**Search among crystals that contain antimony for a given effective electron mass**

Among 10 crystals that contain antimony, one with an effective electron mass of 0.4 mₑ (within 0.1 mₑ) is sought. Candidates are calculated one after the other with WC in GPAW. Prior to these calculations, the geometries were relaxed using another method, PBE.

Earlier calculations provide band gap for all candidates, as summarised below.

| candidate | structure | band gap (eV) |
|---|---|---|
| Al2InSbAs2 | Cm | 0.5 |
| Li2NbSbO6 | R-3 | 2.6 |
| HgSbAsO6 | P312 | 0.5 |
| BiSbTe2Se | Cm | 0.3 |
| KV2SbO8 | R-3 | 2.5 |
| KSbN2O8 | R-3 | 2.1 |
| Ga8SbP7 | Cm | 0.4 |
| AlGaSbP | I2_12_12_1 | 0.3 |
| AlGaBSb3 | C222_1 | 0.5 |
| In2TlSbS4 | I-42m | 0.6 |

The choice was guided by a trend seen in earlier results for crystals that contain antimony: a larger band gap mostly comes with a larger effective electron mass.

The first candidate is HgSbAsO6, for which an effective electron mass of 0.2 mₑ is obtained.

To bring the result up, In2TlSbS4 was tried, having a larger band gap of 0.6 eV. It gives 0.4 mₑ.

This crystal is thus the one that was sought, found after two runs.